On the biaxial strain in the (001) plane at which Ge5Sn (C2/m) attains a set density

For Ge5Sn (C2/m), the biaxial strain in the (001) plane is varied until the density equals 5.264 g/cm³ within 0.006 g/cm³. All runs use GFN1-xTB in tblite. No settings other than -1, -0.5, 0, +0.5 and +1 % are available for runs.

The first run is made at 0 %. Result: 5.235 g/cm³. The value so far is too low. Since stretching a crystal usually lowers its density, −0.5 % was run next. It gave 5.263 g/cm³. With this, the target of 5.264 g/cm³ is matched within the tolerance. The search ends here.